**Locating a crystal of a given formation energy among crystals of space group Cm**

The target is a formation energy of -0.4337 eV/atom, within 0.0400 eV/atom, among 11 crystals of space group Cm. We evaluate the candidates singly with revTPSS in VASP 6.6.1. The following table collects the volume per atom of the candidates, taken from earlier calculations.

```
candidate    volume per atom (Å³)
Mg2TeS                      27.88
SiGe4Sn5                    28.37
Al2Ga2InAs5                 23.91
Ge4SnTe4Se                  26.89
Y2AlIn3N6                   12.83
Y2AlGa3N6                   12.98
Pb2SeS                      27.94
Pb2TeSe                     31.94
Pb6Te2Se3S                  30.68
Pb6TeSe3S2                  29.23
Y2Sc3AlN6                   12.29
```

Earlier work on crystals of space group Cm shows the formation energy mostly rising together with the volume per atom, so candidates with a larger volume per atom are expected to have a higher formation energy. Our first calculation, on Mg2TeS, returns -1.1496 eV/atom. The result falls short of the target. We therefore pick Pb2TeSe, whose volume per atom is larger at 31.94 Å³, and obtain -0.4349 eV/atom. This crystal is the one the search looks for, so it ends here.